A target elastic constant C44 among crystals of three elements

An elastic constant C44 of 64 GPa, within 4 GPa, is the target for a search among 13 crystals of three elements. Each candidate is calculated in turn with MACE-MPA-0 in MACE 0.3.16. Earlier calculations give the volume per atom of every candidate, as listed in the following table.

```
candidate         volume per atom (Å³)
NdAuPb (P6_3mc)                  26.50
Mg2ZrO4 (spinel)                 11.84
LaSc3O6 (R3)                     13.00
Si3Ge5C2 (R3m)                   17.69
Y2InN3 (P-3m1)                   14.23
SiSn3Pb2 (P3m1)                  34.97
Mg2ZnPt3 (R-3m)                  16.87
LaErO3 (P3m1)                    15.06
Sr4Sb2O (I4/mmm)                 30.96
SnSiO4 (P-3m1)                   22.27
HfCrC2 (R-3m)                    10.17
AlPO4 (I-4)                      16.38
HfTa2N3 (P-3m1)                  11.16
```

Earlier results for crystals of three elements show that those with a larger volume per atom mostly have a lower elastic constant C44. For crystals of three elements, this is used to guide the choice. The first candidate is Sr4Sb2O, with a calculated elastic constant C44 of 22 GPa. As the last value lies below the target, NdAuPb, with a smaller volume per atom of 26.50 Å³, follows. It yields 41 GPa. The last two results, joined by a straight line, point to a volume per atom of about 21.10 Å³. The candidate SnSiO4, with 22.27 Å³, lies closest and gives 4 GPa. The result for SnSiO4 moved away from the target, against the rule of thumb, so the volume per atom is not all that counts. The search is continued. With the result too low, LaSc3O6 is calculated next, as its volume per atom of 13.00 Å³ is smaller. The value obtained is 63 GPa. This crystal is therefore the one sought, and the search ends after four runs.